At which pressure does BaS (rock salt) reach a band gap of 2.488 eV, within 0.005 eV? Runs with r2SCAN in VASP answer this. We can compute at 0, 1, 2 and 3 GPa, and at no setting in between.

Run 1: 0 GPa, result 2.579 eV. Too high on the first run, which already used an extreme setting. The search can only continue on the opposite side. 2 GPa gives 2.518 eV. A straight line through the last two runs reaches the target near 3.0 GPa. Nearest available setting 3 GPa gives 2.489 eV. Close enough to the target of 2.488 eV. Search finished.

Runs so far, in the order they were carried out:

| pressure (GPa) | band gap (eV) |
|---|---|
| 0 | 2.579 |
| 2 | 2.518 |
| 3 | 2.489 |